Runs in UPET 0.3.1 with PET-MAD-S 1.6 are used to find the biaxial strain in the (0001) plane at which the strain normal to the plane of ZnBeS2 (P3m1) comes to −0.6 %, to within 0.1 %. Runs are possible only at -3, -1.5, +1.5 and +3 %.

The first run, at +3 %, gives −1.3 %. So far the result is too low. It is known that a crystal that is stretched in a plane usually gets thinner across it. The search therefore moves to +1.5 %, which gives −0.6 %. This lies close enough to the target of −0.6 %, and the search stops after two runs.